Searching crystals of space group P-3m1 for a target band gap

Among 10 crystals of space group P-3m1, one with a band gap of 4.5 eV, within 0.2 eV, is sought. Each candidate gets a separate HSE03 calculation in VASP. The geometries used here were relaxed with PBEsol in an earlier step.

The mean atomic mass is already known for every candidate:

```
candidate,mean atomic mass (u)
Gd2SO2,76
Li2MnF6,20
LiCrTe2,79
CrCuTe2,93
CrAuTe2,126
SiGe,50
TiGeO4,31
CrAgTe2,104
CaMg2Bi2,101
K3NaTe2O8,37
```

Among crystals of space group P-3m1, earlier results link a higher mean atomic mass to a smaller band gap in most cases. The search uses this.

The first run, on Gd2SO2, yields 3.9 eV.

Too low, so the search moves to a lower mean atomic mass and takes SiGe (50 u), which yields 0.6 eV.

Contrary to the rule, the result for SiGe is further from the target. Other factors besides the mean atomic mass play a part, and the search proceeds. A lower mean atomic mass should raise the result, so Li2MnF6 (20 u) follows and gives 4.6 eV.

The search ends here. This crystal meets the target of 4.5 eV.